**A crystal among crystals that contain germanium with the target formation energy**

The question was which of these 11 crystals that contain germanium reaches a formation energy of -1.945 eV/atom, give or take 0.070 eV/atom. I worked through them one by one with PBE in CP2K. Here are the candidates with their mean atomic mass, which I had beforehand:

| candidate | mean atomic mass (u) |
|---|---|
| HfTiGe2 (R-3m) | 92.9 |
| Pd2SiGe (Pmn2_1) | 78.4 |
| VGeSnC (Pmm2) | 63.6 |
| GeSnO4 (C2) | 42.6 |
| Pt2SiGe (P2_1) | 122.7 |
| HfGeSnC (R3m) | 95.5 |
| Ge2As2O (Cmc2_1) | 62.2 |
| WSiGe (Amm2) | 94.9 |
| ZrMoSiGe (Pmmm) | 72.0 |
| SiGeO4 (Pnc2) | 27.5 |
| Si4GeSnN8 (Pm) | 29.7 |

Earlier results for crystals that contain germanium show that those with a higher mean atomic mass mostly have a higher formation energy, so I used that to guide my choice.

The first crystal I calculated was WSiGe, which gave -0.032 eV/atom. Too high. Next I took SiGeO4, whose mean atomic mass is lower (27.5 u), and got -1.960 eV/atom. That makes this the crystal I was after, matching -1.945 eV/atom closely enough.